Which of the crystals of three elements has the wanted transverse speed of sound

The task is to find, among 10 crystals of three elements, one whose transverse speed of sound equals 3.740 km/s within 0.070 km/s. Calculations with PET-MAD-S 1.6 in UPET are done one candidate at a time. For each candidate, the mean nearest-neighbour distance has already been calculated. We collect these values here.

```json
[
  {"candidate": "Ta3NbC4", "structure": "Pm-3m", "mean nearest-neighbour distance (Å)": 2.233},
  {"candidate": "BeGeAs2", "structure": "P3m1", "mean nearest-neighbour distance (Å)": 2.319},
  {"candidate": "TiTaRe2", "structure": "P2/m", "mean nearest-neighbour distance (Å)": 2.690},
  {"candidate": "CsNaF2", "structure": "P4/mmm", "mean nearest-neighbour distance (Å)": 2.794},
  {"candidate": "Cu12Sn3Sb", "structure": "Fmm2", "mean nearest-neighbour distance (Å)": 2.615},
  {"candidate": "CuAsS2", "structure": "Pnma", "mean nearest-neighbour distance (Å)": 2.240},
  {"candidate": "Li8SnO6", "structure": "P6_3cm", "mean nearest-neighbour distance (Å)": 1.943},
  {"candidate": "K4ZnAs2", "structure": "R-3m", "mean nearest-neighbour distance (Å)": 2.905},
  {"candidate": "Sc4InN5", "structure": "I4/m", "mean nearest-neighbour distance (Å)": 2.215},
  {"candidate": "CdZnS2", "structure": "R3m", "mean nearest-neighbour distance (Å)": 2.385}
]
```

Earlier results suggest a rule that holds for crystals of three elements. Where the mean nearest-neighbour distance is larger, the transverse speed of sound is mostly lower. We follow this rule in choosing candidates.

1. The starting candidate is CdZnS2. The value obtained is 2.201 km/s.
2. The result lies below the target. We therefore turn to a crystal with a smaller mean nearest-neighbour distance: Li8SnO6, at 1.943 Å. Its value is 3.775 km/s.

This crystal meets the requirement, and the search ends.